Among 13 sheets that contain indium, I look for one whose energy above the bulk is 0.386 J/m² within 0.006 J/m². Each candidate gets its own PBE+D3(BJ) calculation in GPAW 26.7.0. I list below the known layer spacing of the candidates, as obtained in earlier calculations.

| candidate | form | layer spacing (Å) |
|---|---|---|
| InSb3Te5Se | 2 layers | 9.84 |
| ScInSe3 | 3 layers | 9.65 |
| Ga3InSe2S2 | 2 layers | 7.99 |
| Ga2In4Se5S | 2 layers | 8.17 |
| GaInTe2 | 3 layers | 8.56 |
| Ga2In4TeSe5 | 2 layers | 8.28 |
| GaInSe2 | 2 layers | 8.16 |
| In3Se2S | 2 layers | 8.25 |
| GaIn3TeSe3 | 2 layers | 8.41 |
| GaInSe3 | 2 layers | 9.59 |
| InBi2SbTe6 | 2 layers | 10.03 |
| GaIn3Te4 | 2 layers | 8.59 |
| InBi2SbS6 | 2 layers | 8.84 |

In earlier results for sheets that contain indium, the energy above the bulk was mostly higher when the layer spacing was larger. This guides the search.

The search begins with InBi2SbTe6. Its energy above the bulk is 0.461 J/m².

That is too high, so I take a crystal with a smaller layer spacing next: GaInSe3, whose layer spacing is 9.59 Å. It gives 0.426 J/m².

The result is above the target. Next is InBi2SbS6, with a smaller layer spacing of 8.84 Å, which gives 0.389 J/m².

This crystal meets the target, and I end the search.